## Finding the share of As replaced by P at which NbAsO4 (Pna2_1) reaches a set formation energy

Question: which share of As replaced by P gives NbAsO4 (Pna2_1) a formation energy of -2.070 eV/atom, within 0.005 eV/atom? It is answered by runs with PBEsol in Quantum ESPRESSO. Only the following settings are available: 0, 25, 50, 75 and 100 %.

At 75 %, the first run gives -2.154 eV/atom. That is too low, and one run alone does not show which way to go, so a second run is made at 50 %. It gives -2.131 eV/atom. Since the last step helped but fell short, 25 % comes next. It gives -2.102 eV/atom. The last step went the right way but not far enough, so the next run is at 0 %, further on. It gives -2.071 eV/atom. Here the result meets the target of -2.070 eV/atom within the tolerance, and the search is finished.